### Crystals of space group R3m: looking for a suitable estimated Vickers hardness

The question was which of 11 crystals of space group R3m has an estimated Vickers hardness of 10.3 GPa, to within 0.1 GPa. I calculated the estimated Vickers hardness for one candidate at a time with MACE-MPA-0 in MACE. Earlier calculations already give us the mean nearest-neighbour distance for every candidate, listed here:

```json
[
  {"candidate": "GaIn3SbP3", "mean nearest-neighbour distance (Å)": 2.527},
  {"candidate": "AlGa4As5", "mean nearest-neighbour distance (Å)": 2.481},
  {"candidate": "Al8P7N", "mean nearest-neighbour distance (Å)": 2.286},
  {"candidate": "Al5As2P2N", "mean nearest-neighbour distance (Å)": 2.258},
  {"candidate": "AlGaPN", "mean nearest-neighbour distance (Å)": 2.051},
  {"candidate": "Si9C", "mean nearest-neighbour distance (Å)": 2.234},
  {"candidate": "GaInSb2", "mean nearest-neighbour distance (Å)": 2.734},
  {"candidate": "Ga3In2Sb5", "mean nearest-neighbour distance (Å)": 2.731},
  {"candidate": "Si3GeSn", "mean nearest-neighbour distance (Å)": 2.430},
  {"candidate": "Si9C5", "mean nearest-neighbour distance (Å)": 1.935},
  {"candidate": "GaB3SbP3", "mean nearest-neighbour distance (Å)": 2.084}
]
```

Within crystals of space group R3m, earlier results point to a lower estimated Vickers hardness for those with a larger mean nearest-neighbour distance in most cases, so I used that as a guide.

The first candidate was Al5As2P2N, with an estimated Vickers hardness of 3.3 GPa. Since the result is below the target, I picked Si9C5, whose mean nearest-neighbour distance is smaller, at 1.935 Å. It came out at 10.3 GPa. This crystal fits the target, so no further candidates needed checking.